The question is which of 14 crystals of space group R-3m that contain sulfur has a density of 3.0 g/cm³, within 0.2 g/cm³. The density is calculated with PET-OMat-S in UPET, one candidate after the other.

For all candidates, the mean atomic mass is known in advance:

```
candidate  mean atomic mass (u)
NaLaS2                       57
Mg3ZnS4                      33
Cd4SnS5                      73
KBiS2                        78
InAgSeS                      83
Hg2TeS                      140
MnS                          43
Co3PtSiS2                    66
LiVS2                        31
NiAuS2                       80
LiScS2                       29
Cu2SeS                       60
KSnS2                        55
Ni3Bi3S8                     76
```

The choice follows a trend seen in earlier results for crystals of space group R-3m that contain sulfur. When the mean atomic mass is higher, the density is mostly higher too.

We start with NiAuS2. It gives 7.5 g/cm³.

Too high. We pick a candidate with a lower mean atomic mass, LiScS2 (29 u). The result is 2.7 g/cm³.

Below the target, so we move to a higher mean atomic mass. Mg3ZnS4 has 33 u and gives 3.1 g/cm³.

This crystal meets the target of 3.0 g/cm³. The search ends here.